## Finding the biaxial strain in the (110) plane at which In2AsP (P-4m2) reaches a given maximum zone-centre phonon frequency without LO shift

For In2AsP (P-4m2), the biaxial strain in the (110) plane was sought at which the maximum zone-centre phonon frequency without LO shift equalled 291.19 cm⁻¹ to within 0.60 cm⁻¹. The runs used PBEsol in VASP. Only the settings -0.8, 0, +0.8 and +1.6 % were available for the runs.

At 0 %, the first run gave 295.32 cm⁻¹.

Being too high, the first result alone did not indicate which way to move. A second run at +1.6 % gave 288.42 cm⁻¹.

A straight line through the last two runs reached the target at about +0.96 %. The nearest setting available was +0.8 %, which gave 291.27 cm⁻¹.

The result lay close enough to the target of 291.19 cm⁻¹, so the search stopped here.